**Search among films with (001) faces for a target electron affinity**

The electron affinity is calculated with PBE in GPAW 26.7.0 for one candidate at a time, until one of 11 films with (001) faces gives 2.0 eV within 0.1 eV.

For each candidate, the band gap from previous calculations is shown in the table below.

```
candidate,crystal structure,film,band gap (eV)
Na3HF2(001),C2/m,12.7 Å,3.880
Rb3B3H8Cl4(001),–,"10 Å, Cl at the surface",1.313
AgCl(001),rock salt,14.0 Å,1.002
ZrTiO4(001),P2_12_12,11.4 Å,2.535
MgTi2O5(001),Cmcm,5.1 Å,2.750
SrCaSi(001),Pnma,9.1 Å,0.257
Mg3Si3Se2O7(001),–,"7 Å, Se at the surface",1.038
SiGeO4(001),P2/c,9.3 Å,3.127
Ba2PbO4(001),I4/mmm,13.4 Å,1.447
GeO2(001),rutile,4.4 Å,0.485
SnF2(001),P4_12_12,10.7 Å,3.269
```

Among films with (001) faces, a larger band gap has mostly been found together with a smaller electron affinity in earlier calculations, and the search is guided accordingly.

1. First, Mg3Si3Se2O7(001) is calculated. Its electron affinity is 3.9 eV.
2. Too high. A larger band gap is chosen next, that of ZrTiO4(001) (2.535 eV), which yields 2.2 eV.
3. A linear estimate from the last two results places the target near a band gap of 2.711 eV. The closest remaining candidate, MgTi2O5(001) at 2.750 eV, yields 3.3 eV.
4. MgTi2O5(001) does not follow the rule of thumb, as its result moved away from the target. The band gap thus does not account for everything, and the search is continued. Since the value is too high, SnF2(001) is calculated next for its larger band gap of 3.269 eV. The result is 2.0 eV.

This crystal is therefore the one that was sought, and the search ends.